Selecting among crystals that contain zinc by minimum direct gap

Among 14 crystals that contain zinc, we seek one with a minimum direct gap of 1.5 eV, allowing a deviation of 0.1 eV. Each candidate is calculated separately with vdW-DF-cx, using SIESTA 5.4.2. Structural relaxation was done in a separate, earlier step with PBEsol, and the values here were computed on the resulting structures.

The table below gives the mean atomic mass of each candidate, which was already known before the search began.

| candidate | mean atomic mass (u) |
|---|---|
| Zn4CdSe5 (I-4m2) | 76.9 |
| Zn5TeS4 (I-4m2) | 58.3 |
| ScZnAlO4 (R3m) | 28.8 |
| ZnBeO2 (I-42d) | 26.6 |
| MgZn3O4 (Cm) | 35.6 |
| ZnSnO3 (R32) | 46.4 |
| MgZnO2 (C2/m) | 30.4 |
| Mg3ZnO4 (R-3m) | 25.3 |
| Na2Zn2SeC (P4mm) | 44.6 |
| ZnSiN2 (Pna2_1) | 30.4 |
| MgZn2CdO4 (Amm2) | 41.4 |
| MgZn2CdS4 (R3m) | 49.5 |
| Zn8Se3S5 (P3m1) | 57.5 |
| ZnGeO3 (R32) | 37.2 |

For crystals that contain zinc, earlier results show that the mean atomic mass and the minimum direct gap mostly move in opposite directions, with a higher mean atomic mass usually meaning a smaller minimum direct gap. This pattern guided which candidates were tried.

1. For ZnSiN2, the first crystal tried, the result is 3.9 eV.
2. To bring the value down, the search turns to Zn5TeS4, which has a higher mean atomic mass of 58.3 u. Its result is 1.4 eV.

This crystal is therefore the one the search was looking for, found after two runs.